Search over strain along [100] under uniaxial stress for a prescribed minimum direct gap of Si2GeN4 (Pm)

At which strain along [100] under uniaxial stress does Si2GeN4 (Pm) attain a minimum direct gap of 3.802 eV, within a tolerance of 0.001 eV? Calculations with PBEsol in Quantum ESPRESSO 7.5 are used to answer this. Runs can be carried out at -1.6, -0.8, 0, +0.8 and +1.6 % only.

The search begins at 0 %, where the result is 3.785 eV. This is too low. Since a single run does not show in which direction to move, a second run is made at +1.6 %, giving 3.700 eV. The previous step increased the distance to the target, so the search continues on the other side at −1.6 %, with the result 3.805 eV. The target lies between the results at −1.6 % and 0 %, so the next run is made at −0.8 %, between the two. It gives 3.802 eV. With 3.802 eV at −0.8 %, the target is reached, and no further runs are required.

All runs discussed in this section are collected in the following table, ordered as they were made.

| strain (%) | minimum direct gap (eV) |
|---|---|
| 0 | 3.785 |
| 1.6 | 3.700 |
| −1.6 | 3.805 |
| −0.8 | 3.802 |